We sought the share of Mg replaced by Cd at which the volume per atom of MgTe (R3m) reaches 36.65 Å³ to within 0.07 Å³, using MACE-MPA-0 calculations in MACE. Runs are available at 0, 16.7, 66.7, 83.3 and 100 % and at no other settings.

The first run was performed at 0 % and gave 34.37 Å³. The result at the limiting setting was too low, which left a single direction open for the search. The value obtained with 16.7 % was 34.90 Å³. A straight line through the last two points reaches the target at about 72 %. The nearest available setting is 66.7 %, which gave 36.16 Å³. From a linear estimate through the last two runs, the target should be reached at roughly 86 %. At 83.3 %, the closest accessible setting, the value was 36.50 Å³. As the shift was in the right sense but too small, the search continued to 100 %, where the value was 36.84 Å³. Although the target of 36.65 Å³ is bracketed by the results for 83.3 % and 100 %, two neighbouring settings, neither lies within the tolerance, so the search stops without a match. The closest result is 36.50 Å³, obtained with 83.3 %. Interpolating linearly, the target would be reached at roughly 91 %.

The runs set out above are listed again below, in the order in which they were completed.

\begin{tabular}{lr}
\hline
share replaced (\%) & volume per atom (Å³) \\
\hline
0 & 34.37 \\
16.7 & 34.90 \\
66.7 & 36.16 \\
83.3 & 36.50 \\
100 & 36.84 \\
\hline
\end{tabular}